Finding the strain along [100] under uniaxial stress that gives NiPtRu2 (P4/mmm) a target Fermi velocity

Calculations with PBEsol in GPAW are used to find out at which strain along [100] under uniaxial stress the Fermi velocity of NiPtRu2 (P4/mmm) equals 2.964 ×10⁵ m/s, to within 0.007 ×10⁵ m/s. The set of settings for which runs can be carried out is fixed to -2.4, -1.2, 0, +1.2 and +2.4 %.

The starting point is 0 %, and the result there is 3.046 ×10⁵ m/s. That is higher than needed. To find out which way to go, a second run is made at -1.2 %, with the result 3.000 ×10⁵ m/s. A linear estimate from the last two results places the target near -2.1 %. The next run is therefore at -2.4 %, the closest setting available, and it gives 2.959 ×10⁵ m/s. With this result inside the tolerance, the workflow stops, having used three runs in total.